For MnSe (NiAs type), the pressure is sought at which the maximum zone-centre phonon frequency without LO shift equals 284 cm⁻¹ to within 4 cm⁻¹. The maximum zone-centre phonon frequency without LO shift is calculated with PBEsol using Quantum ESPRESSO 7.5. It should be recorded that runs were possible at 0, 4, 8 and 16 GPa and at no other settings.

The initial run at 4 GPa returned 223 cm⁻¹. The value falls short of the target, and one run alone does not indicate the direction. A second run at 0 GPa gave 199 cm⁻¹. The last two results, joined by a straight line, indicate roughly 14.2 GPa. At 16 GPa, the closest setting, the result was 283 cm⁻¹. The result agrees with the target of 284 cm⁻¹ within the tolerance, so no further runs are needed. The search took three runs.